### Which pressure gives CaIrO3 (Cmcm) the mean nearest-neighbour distance we want?

The task is to find the pressure at which CaIrO3 (Cmcm) has a mean nearest-neighbour distance of 2.079 Å, within 0.002 Å. I use PBE in VASP 6.6.1 for the calculations. Keep in mind that the calculations cover just 0, 4, 8, 12 and 16 GPa. Values in between were not computed.

Starting at 0 GPa, I obtain 2.090 Å. The current result is too high. I use the fact that pressure usually brings the atoms closer together to choose the side, and run 8 GPa. The result is 2.068 Å. By a straight line through the two most recent points, the target lies at about 4.0 GPa. At 4 GPa, the closest setting I can use, I get 2.079 Å. This meets the target of 2.079 Å within the tolerance, and the search stops.